To find a crystal with an effective electron mass of 0.86 mₑ (within 0.03 mₑ) among 10 crystals that contain scandium, I ran r2SCAN calculations in the unnamed code, one candidate after another.

From earlier calculations, the band gap of each candidate is as follows:

| candidate | band gap (eV) |
|---|---|
| ScInN2 (P4/nmm) | 0.9 |
| BaCaScTaO6 (F-43m) | 3.7 |
| LaScAl2O6 (P-3m1) | 4.0 |
| Sc3InN4 (R-3m) | 1.0 |
| YSc3AlGaN6 (C2) | 1.4 |
| SrSc2TiO6 (R32) | 2.6 |
| Sc6AlGa3N10 (Amm2) | 0.8 |
| Y2ScGaN4 (R-3m) | 1.0 |
| ScNbO4 (Cmmm) | 2.6 |
| ScAlCu2SeS3 (P1) | 1.8 |

I chose candidates with one trend in mind: in earlier results for crystals that contain scandium, those with a larger band gap tend to have a larger effective electron mass.

The search began with Sc3InN4, giving 0.46 mₑ. Too low, so I moved to a crystal with a larger band gap, namely ScAlCu2SeS3 (1.8 eV), which gave 0.86 mₑ. This crystal fits the target, so no further candidates needed checking.